The task is to find the biaxial strain in the (0001) plane at which the maximum atomic spin moment of MnCdSeS (R3m) reaches 4.105 μB, within 0.006 μB. Each run is a PBEsol calculation in the unnamed plane-wave code. Calculations can be performed at -2, -1, 0, +1 and +2 % only.

The search starts at +1 %, where the result is 4.156 μB.

This is too high, and one run does not show which way to go. A second run at +2 % gives 4.176 μB.

From the last two runs, a linear estimate places the target at about −1.5 %. At −2 %, the nearest setting available, the result is 4.061 μB.

A straight line through the last two runs reaches the target at about −0.5 %. The nearest available setting is 0 %, which gives 4.133 μB.

Drawing a straight line through the last two results puts the target near −0.8 %. The next run uses −1 % and gives 4.102 μB.

This value is close enough to the target, and the search stops here.